# Density of AlIr (CsCl type) as a function of pressure

The question is which pressure brings the density of AlIr (CsCl type) to 13.193 g/cm³, within 0.020 g/cm³. It is answered with optB88-vdW in SIESTA 5.4.2. Values are available at 0, 2, 4 and 8 GPa. Other settings have no entries.

Run 1 is at 0 GPa. The result is 13.072 g/cm³. The last value was too low. It is known that pressure raises the density. The next run therefore uses 2 GPa, and the result is 13.184 g/cm³. The target is met within the tolerance. The search ends after two runs.